**Finding the pressure that gives CdHgSeS (R3m) the wanted lattice parameter a**

Our goal here: a lattice parameter a of 4.24 Å for CdHgSeS (R3m), within 0.01 Å, by choosing the right pressure. All runs are done with PET-MAD-S 1.6 in UPET. The settings we are able to run are 0, 1, 2 and 4 GPa, and no others.

The first setting is 0 GPa, which gives 4.27 Å. It helps to remember that pressure usually shortens the lattice parameters. Our value is too high, so 2 GPa is the next setting on the right side, and it gives 4.22 Å. Fitting a straight line to the last two points gives about 1.2 GPa. The closest setting we can use is 1 GPa, with a result of 4.24 Å. This value is close enough to the target, and we stop after three runs.

To keep track of what was done, the runs are summarised here in the order they were made.

\begin{tabular}{lr}
\hline
pressure (GPa) & a (Å) \\
\hline
0 & 4.27 \\
2 & 4.22 \\
1 & 4.24 \\
\hline
\end{tabular}